The aim is the thickness of a film with (11-20) faces at which NaAlSeS (R3m) has a minimum direct gap of 1.81 eV, to within 0.02 eV. Calculations use LDA in SIESTA 5.4.2. Runs are restricted to 5.4, 9, 12.6 and 16.2 Å, and the search is confined to these settings.

Starting at 5.4 Å, the result is 1.59 eV. The search began at the limit of the available settings, and the result there was too low. With only one direction left open, the next run took 9 Å and returned 1.81 eV. That result is within the tolerance, and the search stops after two runs.